**The minimum direct gap of Li2ZnCdP2 (R3m) as a function of strain along [1-100] under uniaxial stress**

Using HSE06@PBE in GPAW, we looked for the strain along [1-100] under uniaxial stress at which the minimum direct gap of Li2ZnCdP2 (R3m) comes to 1.602 eV, allowing a deviation of 0.005 eV. Each structure was first relaxed with PBE, and these calculations started from the result. Calculations are available only at -4.5, -3, -1.5 and 0 %, so the answer is limited to these settings.

At 0 %, the starting point, the result is 1.617 eV. With the first run at an extreme setting giving too high a value, there was only one way to go, and -3 % was run next, giving 1.567 eV. A linear estimate from the last two runs points to about -0.9 %. We used -1.5 %, as near to this as possible, and found 1.601 eV. With this the target of 1.602 eV is met within the tolerance, and the search is complete.